The aim is a longitudinal speed of sound of 6.67 km/s for AlGa3O6 (R3), within 0.07 km/s, and the share of Ga replaced by In needed for it is determined by calculation (PBEsol, the unnamed code). The choice of setting is confined to 0, 33.3, 66.7 and 100 %, as runs cannot be performed anywhere else.

A first run was made at 33.3 %, giving 7.26 km/s. This value is too high, and from a single run the direction of the correction cannot be told, so a second run was made at 0 %. It gave 7.92 km/s. A linear estimate from the last two runs places the target near 63 %. The closest available setting is 66.7 %, where 6.68 km/s was obtained. This agrees with the target of 6.67 km/s within the tolerance. The search is therefore completed, after three runs.